## Looking for the right Young's modulus among crystals of space group P1

The search is for one of 9 crystals of space group P1 with a Young's modulus of 221.99 GPa, give or take 7.00 GPa. Each candidate is calculated in turn with SevenNet-0 in SevenNet.

Previous calculations provide a starting point: the volume per atom of each candidate, shown here.

| candidate | volume per atom (Å³) |
|---|---|
| Mg4Si2GeSnN8 | 11.97 |
| Mg3Si2Ge2SnN8 | 12.23 |
| Al3GaIn2N6 | 12.35 |
| Li4Mg2Sn2SeS7 | 23.32 |
| Si2GeSn3S12 | 25.76 |
| Ge3Se5O | 26.72 |
| ZnCd2HgS4 | 24.88 |
| Ba3SrIn4O10 | 17.35 |
| Cs4GaB3Se12 | 32.33 |

Earlier results for crystals of space group P1 offer a useful guide: those with a larger volume per atom mostly have a lower Young's modulus.

We start with Cs4GaB3Se12, which comes out at 9.04 GPa.

That is too low, so the next pick has a smaller volume per atom: Al3GaIn2N6, at 12.35 Å³. It gives 222.75 GPa.

With this result, the search is over: this is the crystal we wanted, found after two runs.